### Looking through crystals that contain magnesium to match a required band gap

Among 12 crystals that contain magnesium, the aim was to find one with a band gap of 1.060 eV, within 0.100 eV. Each candidate was calculated separately with PBEsol in GPAW 26.7.0. Before these calculations, all structures had been relaxed with PBE.

The known mean atomic mass of the candidates is listed in the next table.

```
candidate       structure  mean atomic mass (u)
Mg2Pb        antifluorite                  85.3
MgHgSe2            P6_3mc                  95.7
Mg4N                Pm-3m                  22.2
MgIn3Pt2              R3m                 126.5
Mg2PBr               R-3m                  39.9
Mg2TiSiO6              R3                  22.1
MgS             rock salt                  28.2
MgTi2O5              Cmcm                  25.0
MgZn2Si3N6           P31m                  26.9
MgSiN2              I-42d                  20.1
RbKMg4As2S2          C222                  43.6
MgAg3C              Pm-3m                  72.0
```

For crystals that contain magnesium, earlier results had shown that a higher mean atomic mass mostly went with a smaller band gap. The next candidate was chosen with this in mind. The first calculation was for Mg2Pb, and the result was 0.000 eV. To bring the value up, a candidate with a lower mean atomic mass was needed. The choice was MgAg3C, at 72.0 u, and its result was 0.000 eV. This was too low, so a crystal with a lower mean atomic mass was chosen next: RbKMg4As2S2, whose mean atomic mass was 43.6 u. It gave 0.893 eV. A straight line through the last two results put the target at a mean atomic mass of about 38.3 u. Of the remaining candidates, Mg2PBr came closest, with 39.9 u, and it gave 1.052 eV. Since this was close enough to 1.060 eV, this crystal was the one looked for and the search ended after four runs.